Search over pressure for the basal-plane lattice thermal conductivity at 300 K of GaN (wurtzite)

This section finds, by PET-OMat-S calculations in UPET, the pressure at which the basal-plane lattice thermal conductivity at 300 K of GaN (wurtzite) comes within 3.00 W/(m K) of 209.52 W/(m K). Calculations are available only at 0, 2.5, 5 and 7.5 GPa.

Run 1: 0 GPa, result 188.30 W/(m K). Run 1 was placed at a boundary setting and returned a value below the target. All remaining candidates lie on one side of it. The next run, at 5 GPa, returned 226.76 W/(m K). A straight line through the last two runs reaches the target at about 2.8 GPa. The nearest available setting is 2.5 GPa, which gives 207.95 W/(m K). The deviation from the target 209.52 W/(m K) is within the tolerance, so the search stops here.